## Finding the strain along [111] under uniaxial stress that gives GaAs (zinc blende) a chosen density

The strain along [111] under uniaxial stress is varied until the density of GaAs (zinc blende), calculated with Tersoff in LAMMPS, lies within 0.004 g/cm³ of 5.229 g/cm³. The choice is limited to 0, +1.2, +2.4 and +3.6 %, since runs are possible only there.

The search starts at 0 %, which gives 5.319 g/cm³.

The value so far is too high. Since stretching a crystal usually lowers its density, the next setting is +1.2 %, which gives 5.291 g/cm³.

A linear estimate from the last two runs puts the target near +3.9 %. The closest available setting is +3.6 %, which gives 5.230 g/cm³.

The search therefore ends, since the result is within the tolerance.